## Films with (11-20) faces: screening by electron affinity

The electron affinity of 13 films with (11-20) faces is calculated one candidate at a time, with PBEsol in Quantum ESPRESSO, until one comes within 0.10 eV of 3.78 eV. The structures used here had been relaxed previously with a separate method, PBE. The candidates and their band gaps, taken from earlier calculations, are as follows.

```
candidate         crystal structure                    film  band gap (eV)
MgO(11-20)                 P6_3/mmc                   8.8 Å          3.006
AlB2AsP2(11-20)                P3m1                   7.0 Å          0.712
BN(11-20)                  wurtzite                   7.7 Å          3.907
MgZnO2(11-20)                   R3m                   8.2 Å          1.792
Al3B3SbN5(11-20)                  –  9 Å, Sb at the surface          1.046
SrPbCl4(11-20)                 R-3m                  10.0 Å          4.023
SnPbTeSe(11-20)                 R3m                   6.7 Å          0.468
Mg5Se2S3(11-20)                 R3m                   8.2 Å          2.939
Al2BAs3(11-20)                 P3m1                   7.7 Å          0.809
Y2O3(11-20)                   P-3m1                   7.3 Å          2.792
SiGe(11-20)                wurtzite        11.9 Å, H-capped          1.090
Al2AsP(11-20)                   R3m                   6.0 Å          0.301
BaSrF4(11-20)                  R-3m                   6.4 Å          5.263
```

Among films with (11-20) faces, earlier calculations indicate that those with a larger band gap generally have a smaller electron affinity, and the selection was made on this basis.

The first calculation, for Y2O3(11-20), yields an electron affinity of 1.64 eV.

The result lies below the target, so Al2AsP(11-20), whose band gap is smaller at 0.301 eV, is calculated next. It yields 5.16 eV.

A linear estimate based on the two most recent results suggests a band gap near 1.278 eV. Calculated next is SiGe(11-20), the nearest remaining at 1.090 eV, giving 3.39 eV.

From the last two results, a linear estimate gives a band gap of roughly 0.916 eV. The nearest remaining candidate, Al2BAs3(11-20), has 0.809 eV and gives 4.39 eV.

The value exceeds the target. The next candidate therefore has a larger band gap: Al3B3SbN5(11-20), at 1.046 eV, which gives 3.73 eV.

As the result lies within the tolerance, the search ended with this crystal.